For YGa2N3 (Cm), I want to know at which pressure the band gap equals 1.35 eV to within 0.01 eV. I run Quantum ESPRESSO with PBEsol at a series of settings to find out. I have set up calculations at 0, 2.5, 5 and 7.5 GPa only. Settings between these values are not possible.

My first calculation was at 0 GPa. The result is 1.18 eV. First run: extreme setting, value too low. Remaining settings lie on one side. Run at 5 GPa gives 1.29 eV. Fitting a line to the last two runs puts the target at about 7.7 GPa, so I went to 7.5 GPa as the nearest setting. It gives 1.35 eV. This is within the tolerance, so I stopped the search after three runs.